Biaxial strain in the (001) plane required for a target in-plane stress in SrCu2Sb2 (P4/nmm)

The task is to find the biaxial strain in the (001) plane at which the in-plane stress of SrCu2Sb2 (P4/nmm) reaches −1.1 GPa, within 0.1 GPa. This is determined by calculations with PET-OMAD-S in UPET 0.3.1. Calculations are available only at the following settings: -1, -0.5, +0.5 and +1 %.

A first calculation at −0.5 % yields −0.5 GPa.
More stretching needs more tensile stress, and the value so far is too high. The next run accordingly uses −1 % and yields −1.1 GPa.
This is within the tolerance, and the search ends.